The question is at which biaxial strain in its plane the minimum direct gap of ZrHfSe2S2 (single layer) reaches 1.955 eV, within 0.020 eV. This can be answered with calculations using HSE06@PBE in GPAW 26.7.0. For the structures themselves, a relaxation with PBE was done first, and these calculations start from it. Runs can be set up at 0, +1, +2 and +3 %, but not at any setting other than these.

Starting at 0 %, the calculation gives 1.638 eV. The first run used a setting at one end of the range, and its value came out too low. That leaves only the settings on one side, so the next run uses +1 %. It gives 1.776 eV. The linear estimate from the last two runs is about +2.3 %. The nearest setting I can use is +2 %, and it gives 1.905 eV. The result moved toward the target but did not reach it. A run further along, at +3 %, gives 2.025 eV. The neighbouring settings +2 % and +3 % give results on either side of 1.955 eV, but both miss the tolerance, and there is nothing in between to try. The better of the two is +2 %, with 1.905 eV. Linear interpolation between them suggests the target would be reached at about +2.4 %.

Here are all the runs described above, in the order they were made:

| strain (%) | minimum direct gap (eV) |
|---|---|
| 0 | 1.638 |
| 1 | 1.776 |
| 2 | 1.905 |
| 3 | 2.025 |